Searching crystals that contain sulfur for a crystal with a chosen mean nearest-neighbour distance

The task is to pick out, among 12 crystals that contain sulfur, one with a mean nearest-neighbour distance of 2.345 Å, within 0.020 Å. Each candidate is calculated in turn with MACE-MPA-0 in MACE.

For every candidate, the mean atomic mass is known in advance and given in the following table.

| candidate | mean atomic mass (u) |
|---|---|
| Gd2Se2S (P-6m2) | 100.90 |
| Ca2Pb2BiSbS (I4mm) | 122.48 |
| Li2CS3 (P6_3/mcm) | 20.35 |
| In2GeTe2S2 (Imm2) | 88.80 |
| Ba4BiPS (I4mm) | 117.33 |
| Hf2S (P6_3/mmc) | 129.68 |
| Na2S (P6_3/mmc) | 26.01 |
| HfMnCu2S4 (I-42m) | 61.09 |
| VS2 (Pa-3) | 38.35 |
| BaCu2S2 (I4/mmm) | 65.71 |
| Hg2SeS (P3m1) | 128.05 |
| Li8SeS3 (Pm-3m) | 19.22 |

For crystals that contain sulfur, previous calculations show that those with a higher mean atomic mass usually also have a larger mean nearest-neighbour distance, and the search makes use of this trend.

1. First in line is Hg2SeS, with a calculated mean nearest-neighbour distance of 2.633 Å.
2. Since the value is above the target, the search moves to a crystal with a lower mean atomic mass, namely In2GeTe2S2 (88.80 u), which gives 2.611 Å.
3. Being too high, the result points towards a lower mean atomic mass, so HfMnCu2S4 is tried next. Its mean atomic mass is 61.09 u, and it yields 2.357 Å.

With that, the target of 2.345 Å is met within the tolerance, and the search has found its crystal after three runs.